### Which value of the shear strain between [0001] and [1-100] gives ZnS (P6_3mc) the required minimum direct gap

Let us find the shear strain between [0001] and [1-100] at which ZnS (P6_3mc) reaches a minimum direct gap of 2.690 eV, to within 0.006 eV. We try settings one at a time, calculating each with VASP at the r2SCAN level. Keep in mind that results can be obtained for 0, +1.8, +3.6 and +5.4 % only, so those are the settings we can check.

As a starting point we take +1.8 %, which gives 2.732 eV. The value is above the target, but a single run does not show the direction. A second run at 0 % gives 2.757 eV. Drawing a straight line through the last two points, we expect the target near +4.8 %. We run the closest setting, +5.4 %, and get 2.643 eV. The last two runs define a straight line that meets the target at around +3.2 %. At +3.6 %, the closest setting, we get 2.690 eV. This meets the target of 2.690 eV within the tolerance, which took four runs in all.